The aim was to find the pressure at which the density of Ba2TiO4 (P4/mmm) reached 6.08 g/cm³, within 0.06 g/cm³. This was determined by calculations with r2SCAN+rVV10 in the unnamed code. The calculations were restricted to 0, 0.3, 0.7, 1.5, 3, 5, 7.5 and 10 GPa, and no other settings were available.

The first run, at 0.7 GPa, gave 5.16 g/cm³. The current value was too low, and because pressure raises the density, the search turned to the side this implied. At 5 GPa the result was 5.73 g/cm³. A linear estimate put the target at approximately 7.64 GPa. The closest setting that could be used was 7.5 GPa, where the result was 5.90 g/cm³. A straight line through the last two results reached the target at about 10.15 GPa. The nearest available setting was 10 GPa, which gave 6.05 g/cm³. This value satisfied the tolerance set for the target, and the search finished after four runs in total.